Search over biaxial strain in the (010) plane for a chosen density of Pt2SiGe (Pmn2_1)

The question here is which biaxial strain in the (010) plane brings the density of Pt2SiGe (Pmn2_1) to 13.05 g/cm³, within 0.02 g/cm³. I ran PET-MAD-S 1.6 in UPET to find it. The available runs cover -1.5, -0.75, 0, +0.75 and +1.5 % and nothing in between.

Starting at -0.75 %, I obtain 12.97 g/cm³.

With the value too low, I used what is known from physics: stretching a crystal usually lowers its density. That pointed me to -1.5 %, and the run gave 13.05 g/cm³.

That is close enough, so no further runs were needed.